## In2Se3 (P6_1): finding the strain along [11-20] under uniaxial stress that gives a chosen uniaxial stress

We seek the strain along [11-20] under uniaxial stress at which the uniaxial stress of In2Se3 (P6_1) comes to −0.46 GPa, within 0.08 GPa. Each run is a calculation with MACE-MPA-0+D3(BJ) in MACE. Calculations can be run only at the settings -2.4, -1.2, +1.2 and +2.4 %.

We begin at +2.4 %. The result is 0.79 GPa. At this stage the value is too high. Because more stretching needs more tensile stress, the search moves to −1.2 %. The result is −0.42 GPa. The result falls within the tolerance around the target. The search is complete after two runs.